Finding the pressure that gives Pb5Te4S (I4/mmm) a target volume per atom

For Pb5Te4S (I4/mmm), the pressure is varied until the volume per atom reaches 30.17 Å³ within 0.10 Å³. All runs use PBEsol in SIESTA 5.4.2. The set of permitted settings is limited to 0, 1.5, 3 and 4.5 GPa.

The first run, at 0 GPa, gives 32.28 Å³. 1.5 GPa is chosen next because the value is too high and pressure lowers the volume per atom. The calculation returns 31.36 Å³. From the last two runs, a linear estimate places the target at about 3.4 GPa. At 3 GPa, the nearest setting available, the result is 30.57 Å³. The last step went the right way but not far enough. The next run goes further, to 4.5 GPa, and gives 29.87 Å³. Between 3 GPa and 4.5 GPa the result passes the target of 30.17 Å³, but both values stay outside the tolerance and no further setting is available. The best result is 29.87 Å³, at 4.5 GPa. A straight line through the two results reaches the target at about 3.9 GPa.